Task: find the biaxial strain in the (0001) plane at which Zn2Cd2SeS3 (P3m1) has a density of 4.879 g/cm³ (tolerance 0.020 g/cm³). Method: PBEsol, in VASP. The admissible settings are -3, -1.5, 0, +1.5 and +3 %, and no others.

Run 1 (0 %): 4.839 g/cm³.

The value is too low. Given that stretching a crystal usually lowers its density, the appropriate next setting is -3 %. The run with -3 % gives 5.027 g/cm³.

Since the target falls between the results at -3 % and 0 %, the next run is at -1.5 %, which lies between them. Result: 4.931 g/cm³.

Search ended without a match. Adjacent settings -1.5 % and 0 % bracket 4.879 g/cm³, yet neither is within the tolerance. The nearer result is that of 0 %, 4.839 g/cm³. By linear interpolation, the target would be reached at about -0.7 %.